We are looking among 11 crystals of three elements for one with a volume per atom of 32.4 Å³, give or take 0.7 Å³. Candidates are calculated one by one with revPBE+D3(BJ) in CP2K 2026.2.

Here is the known mean atomic mass for every candidate.

```json
[
  {"candidate": "BaGe2Sn", "structure": "Cmcm", "mean atomic mass (u)": 100.33},
  {"candidate": "Na3BrCl2", "structure": "P-6m2", "mean atomic mass (u)": 36.63},
  {"candidate": "RbNaO", "structure": "P4/nmm", "mean atomic mass (u)": 41.49},
  {"candidate": "Na4BrCl3", "structure": "Pm-3m", "mean atomic mass (u)": 34.78},
  {"candidate": "AlGa2As3", "structure": "Imm2", "mean atomic mass (u)": 65.20},
  {"candidate": "K5LiSe3", "structure": "P-62m", "mean atomic mass (u)": 48.82},
  {"candidate": "LaAlO3", "structure": "cubic perovskite", "mean atomic mass (u)": 42.78},
  {"candidate": "BiSbTe3", "structure": "R-3m", "mean atomic mass (u)": 142.71},
  {"candidate": "Hg2SeS", "structure": "P-4m2", "mean atomic mass (u)": 128.05},
  {"candidate": "SrSn2As2", "structure": "R-3m", "mean atomic mass (u)": 94.98},
  {"candidate": "Al2AsN", "structure": "P-4m2", "mean atomic mass (u)": 35.72}
]
```

Within crystals of three elements, the volume per atom is mostly larger when the mean atomic mass is higher, based on earlier results. We lean on that here. Our first run is on SrSn2As2, which gives 26.8 Å³. That is too low, so we move to a crystal with a higher mean atomic mass: Hg2SeS, at 128.05 u. It gives 27.5 Å³. We fell short, so the next pick has a higher mean atomic mass. That is BiSbTe3, with 142.71 u, giving 31.9 Å³. This crystal fits the requirement, which wraps up the search after three runs.